At which pressure does the basal-plane Drude plasma energy of LaCu2 (P6/mmm) come to 5.87 eV, within 0.01 eV? This was determined from r2SCAN calculations in the unnamed code. Only a fixed set of settings can be used for the runs, namely 0, 2.5, 5, 7.5 and 10 GPa.

A first calculation was made at 0 GPa, giving 5.65 eV. A result that is too low at the edge of the range leaves only one direction open. Accordingly, 5 GPa was chosen next, giving 5.86 eV. The run at 5 GPa gives 5.86 eV, which is within the tolerance. The search is therefore complete after two runs.